The question is which of 9 crystals that contain hydrogen reaches a band gap of 2.8 eV, within 0.2 eV. Candidates are calculated one after another using PBE+D3 in GPAW. The crystal structures had been relaxed with PBE before these calculations.

The mean atomic mass is already known for every candidate and is listed below.

\begin{tabular}{lrr}
\hline
candidate & structure & mean atomic mass (u) \\
\hline
Na2SbH2I & Pm & 49.44 \\
MgH2 & rutile & 8.77 \\
KNaTe2H2 & Pm & 53.22 \\
CsSbH2O4 & P2\_1 & 40.09 \\
CsPH2O4 & P2\_1 & 28.74 \\
AlH3 & R-3c & 7.50 \\
LiH2ClO & Cmcm & 12.08 \\
Na2BiH2I & Pm & 63.98 \\
CsAsH2O4 & P2\_1 & 34.23 \\
\hline
\end{tabular}

Guide for the choice: in earlier results for crystals that contain hydrogen, mean atomic mass and band gap mostly move in opposite directions, a higher mean atomic mass with a smaller band gap.

1. The search begins with CsAsH2O4, whose band gap is 3.9 eV.
2. That is too high, so the next candidate should have a higher mean atomic mass: KNaTe2H2, with 53.22 u, which gives 2.2 eV.
3. A linear estimate from the last two results points to a mean atomic mass near 46.52 u. The closest remaining candidate is Na2SbH2I, at 49.44 u, which gives 0.5 eV.
4. The result for Na2SbH2I moved away from the target, against the rule of thumb, so the mean atomic mass is not all that counts. The search goes on. Since the value is too low, CsSbH2O4 is tried next for its lower mean atomic mass of 40.09 u. It gives 2.8 eV.

Close enough to 2.8 eV, so this crystal is the one looked for.